# Matching a wanted effective electron mass within crystals that contain carbon

The aim here is to find, among 12 crystals that contain carbon, one with an effective electron mass of 0.798 mₑ to within 0.020 mₑ. Each candidate gets its own LDA calculation in SIESTA, one after the other.

From previous calculations we know the band gap for every candidate. Here they are:

| candidate | band gap (eV) |
|---|---|
| BaGeCO (P3m1) | 0.55 |
| ZrSi3C4 (P3m1) | 0.48 |
| Si3GeC2 (Cmc2_1) | 1.12 |
| GeSn6C5 (P31m) | 0.35 |
| HfSiC2 (P6_3mc) | 0.96 |
| Al2CO (I-42d) | 1.79 |
| GePbC2 (P-4m2) | 0.74 |
| MgZn2C3N6 (C2/m) | 2.23 |
| HfSi3C4 (P3m1) | 0.87 |
| HfSiC2 (Cm) | 0.60 |
| K2PdC2 (P-3m1) | 1.44 |
| SiC (wurtzite) | 2.14 |

We lean on earlier results for crystals that contain carbon, in which a larger band gap mostly goes together with a larger effective electron mass.

1. Starting with Si3GeC2, we get an effective electron mass of 0.295 mₑ.
2. Since we fell short, the next candidate is MgZn2C3N6, whose band gap is larger at 2.23 eV. It comes out at 0.786 mₑ.

This is the one we were looking for, found after two runs.